**Finding the strain along [110] under uniaxial stress at which SrC2 (I4/mmm) reaches a chosen band gap**

Using Quantum ESPRESSO and PBEsol, we search for the strain along [110] under uniaxial stress at which SrC2 (I4/mmm) reaches a band gap of 1.45 eV within 0.01 eV. Calculations are available only at the following settings: -2, -1, 0, +1 and +2 %.

The first run, at 0 %, gives 1.39 eV. One run cannot show whether to increase or decrease the setting, and the value is too low. At -2 % we obtain 1.32 eV.

Next, a straight line through the two latest points suggests about +1.7 %. The nearest available choice, +2 %, yields 1.45 eV. Since this result is within the tolerance of the target, no further run is needed.